This search looks among 14 crystals that contain hydrogen for a density of 1.57 g/cm³ within 0.20 g/cm³. Each candidate is calculated in turn with CHGNet 0.3.0 in the chgnet package.

For all candidates the mean atomic mass is known in advance, as the table shows.

```
candidate	mean atomic mass (u)
SrGaSnH (P3m1)	69.3
CaH2 (Pnma)	14.0
Ti4H5 (P-42m)	21.8
GdH3O3 (P6_3/m)	29.8
KNa3H4 (Pm-3m)	14.0
TaH2 (fluorite)	61.0
FeHO2 (Pnma)	22.2
TiH2 (fluorite)	16.6
AlPbH2O2F3 (P-1)	36.1
VH2 (fluorite)	17.7
CuH (wurtzite)	32.3
TiFeH2 (Cmmm)	26.4
MgH2 (rutile)	8.8
FeHS2 (Cmcm)	30.2
```

The choice of candidates draws on earlier results for crystals that contain hydrogen, in which those with a higher mean atomic mass mostly show a higher density.

Starting with SrGaSnH, the calculation gives 5.10 g/cm³. Since the result is too high, AlPbH2O2F3 is chosen next for its lower mean atomic mass of 36.1 u, and it gives 5.23 g/cm³. Against the rule of thumb, AlPbH2O2F3 lands further from the target, which shows that mean atomic mass alone does not decide. The search continues. Since the result is too high, CaH2 is chosen next for its lower mean atomic mass of 14.0 u, and it gives 1.97 g/cm³. Joining the last two results by a straight line gives a mean atomic mass of about 11.3 u. MgH2, with 8.8 u, is nearest among those left and yields 1.43 g/cm³. The target is reached with MgH2, at 1.43 g/cm³. In total, four runs were needed.